Selection of a crystal by minimum direct gap from crystals of four elements

This search looked for a minimum direct gap of 0.98 eV, within 0.05 eV, among 13 crystals of four elements. The minimum direct gap was computed candidate by candidate with PBEsol in GPAW. All structures were taken from prior relaxations with rVV10.

Known values of the mean atomic mass for the candidates were as follows.

| candidate | mean atomic mass (u) |
|---|---|
| MgZn2Ge3O6 (P3m1) | 39.1 |
| SnPbTeSe (R3m) | 133.1 |
| MgZn2Sn3O6 (P3m1) | 50.6 |
| AgBP2S6 (C2) | 37.3 |
| AlGaBN3 (Amm2) | 24.9 |
| GaGe2BiSe5 (P3m1) | 91.0 |
| SnPb3Te2Se2 (Pm) | 144.2 |
| AlB2PN2 (Cm) | 17.9 |
| Ge3SnTe2Se2 (Pm) | 93.7 |
| WMoTe2Se2 (P3m1) | 115.5 |
| GaInBN3 (Amm2) | 39.6 |
| GeSnTeSe (R3m) | 99.5 |
| ScGeSb3S7 (P3m1) | 58.9 |

The search drew on earlier results for crystals of four elements, in which a higher mean atomic mass mostly coincided with a smaller minimum direct gap.

The first calculation, for ScGeSb3S7, returned 0.64 eV. Too low. A lower mean atomic mass was sought, and AgBP2S6, at 37.3 u, gave 1.00 eV. This crystal met the target, so the search stopped here.